Exercise: which of 13 crystals of space group P-4m2 has an isotopically pure lattice thermal conductivity at 300 K of 12.9 W/(m K), within 3.0 W/(m K)? The isotopically pure lattice thermal conductivity at 300 K is calculated one candidate at a time with PBEsol in Quantum ESPRESSO 7.5. For each candidate, the Debye temperature from earlier calculations is:

```
candidate  elastic Debye temperature (K)
ScGaN2                               477
InBN2                                651
Zn2TeS                               270
Be2SeS                               549
Cd2SeS                               198
Al2AsP                               444
YGaN2                                342
GaBP2                                618
YScN2                                386
ScInN2                               395
Al2SbP                               366
ZnBeS2                               476
MgCdTe2                              168
```

The choice is guided by a trend seen in earlier results for crystals of space group P-4m2: a higher Debye temperature mostly comes with a higher isotopically pure lattice thermal conductivity at 300 K.

For Be2SeS, the first candidate, the calculation gives 121.4 W/(m K). The value exceeds the target, so the choice moves to a lower Debye temperature. MgCdTe2 (168 K) gives 5.1 W/(m K). From the last two results, a linear estimate gives a Debye temperature of roughly 194 K. Among the candidates left, Cd2SeS is nearest with 198 K. The result is 9.7 W/(m K). The line through the two most recent results reaches the target near a Debye temperature of 219 K. We take Zn2TeS (270 K) and obtain 12.8 W/(m K). The search therefore ends with this crystal.